The task is to find which of 13 crystals of space group P-3m1 has a longitudinal speed of sound of 14.8 km/s, to within 0.2 km/s. Calculations with PET-MAD-S 1.6 in UPET give the longitudinal speed of sound of one candidate at a time. Earlier calculations give the volume per atom of each candidate, as the table below lists.

\begin{tabular}{lr}
\hline
candidate & volume per atom (Å³) \\
\hline
CaCd2As2 & 24.211 \\
Ti3Ta3Al2C4 & 12.941 \\
CaCd2P2 & 22.439 \\
KTlCl2 & 32.279 \\
MgCd2Ag3 & 18.459 \\
Ba3TiSn2O9 & 13.652 \\
NbMo2 & 16.463 \\
CaCd2Sb2 & 28.916 \\
Zr3Mo3C2N4 & 11.694 \\
SiC5 & 7.161 \\
SrAl2GaSi & 23.254 \\
Mg2CdBi2 & 28.614 \\
HfNbAlC & 15.415 \\
\hline
\end{tabular}

For crystals of space group P-3m1, earlier results link a larger volume per atom to a lower longitudinal speed of sound in most cases, and the search relies on this link.

1. First in line is Ti3Ta3Al2C4, with a calculated longitudinal speed of sound of 6.2 km/s.
2. The value lies below the target, and SiC5, with a smaller volume per atom of 7.161 Å³, comes next. The calculation yields 14.9 km/s.

This crystal is the one the search looks for, so the search ends.